The aim was to find, among 10 crystals with the zinc-blende structure, one whose density is 5.6 g/cm³ to within 0.1 g/cm³, calculating candidates one after another with PBE in the unnamed code. The table gives the known mean atomic mass of every candidate.

| candidate | mean atomic mass (u) |
|---|---|
| InSb | 118.29 |
| BC | 11.41 |
| RhSb | 112.34 |
| NiO | 37.35 |
| ScBi | 126.97 |
| TiTe | 87.73 |
| HgSe | 139.78 |
| LaC | 75.46 |
| PbO | 111.60 |
| YN | 51.46 |

In earlier results for crystals with the zinc-blende structure, the density was mostly higher where the mean atomic mass was higher. The search uses this as a guide.

The first candidate is InSb, whose density comes out as 5.4 g/cm³. This is too low, so we turned to a crystal with a higher mean atomic mass: ScBi, whose mean atomic mass is 126.97 u, gives 5.5 g/cm³. This lies within the tolerance around the target of 5.6 g/cm³, so this crystal is the one sought, found after two runs.